The task is to find which of 12 films that contain iron has a maximum atomic spin moment of 3.00 μB, within 0.09 μB. We calculate the maximum atomic spin moment one candidate at a time with PBEsol in Quantum ESPRESSO 7.5.

We already know the density of states near the Fermi level of each candidate from earlier calculations, listed here.

| candidate | crystal structure | film | DOS within 0.2 eV of the Fermi level (states/eV per atom) |
|---|---|---|---|
| V2FeRu(110) | P4/mmm | 8.3 Å | 1.106 |
| V2MnFe(110) | P4/mmm | 4.0 Å | 1.036 |
| LiFe6Ge4(0001) | R-3m | 12.8 Å | 0.800 |
| FeNiPt(11-20) | P3m1 | 5.3 Å | 1.107 |
| Fe2Ni3(100) | – | 7 Å, Fe at the surface | 1.035 |
| FeNi4Pd2(100) | C2/m | 8.5 Å | 1.343 |
| FeCoNi(010) | Imm2 | 7.0 Å | 1.162 |
| FeCoB(110) | Fmmm | 5.3 Å | 0.869 |
| Fe2Ni(110) | Cmme | 5.8 Å | 1.078 |
| FeCoP(001) | Pnma | 9.7 Å | 0.752 |
| KFe2As2(101) | I4/mmm | 7.1 Å | 0.804 |
| Ga2Fe3B10(010) | – | 8 Å, Ga at the surface | 0.254 |

Earlier results for films that contain iron show that a higher density of states near the Fermi level mostly goes with a larger maximum atomic spin moment. This guides the choice of the next candidate.

The search begins with Ga2Fe3B10(010). Its maximum atomic spin moment comes out at 0.69 μB. Too low. The next choice is Fe2Ni3(100), with a higher density of states near the Fermi level of 1.035 states/eV per atom, and it returns 2.87 μB. The straight line through the two latest results hits the target near a density of states near the Fermi level of 1.082 states/eV per atom. Fe2Ni(110), at 1.078 states/eV per atom, is the nearest remaining choice and returns 2.79 μB. Against expectation, Fe2Ni(110) shifts the result away from the target. We conclude that density of states near the Fermi level alone does not control it and continue. To raise the value, we pick a crystal with a higher density of states near the Fermi level, FeCoNi(010) at 1.162 states/eV per atom. It gives 2.84 μB. That is too low, so the next candidate has a higher density of states near the Fermi level: FeNi4Pd2(100), at 1.343 states/eV per atom. It gives 3.01 μB. The result lies within the tolerance, so this is the crystal we look for, found after five runs.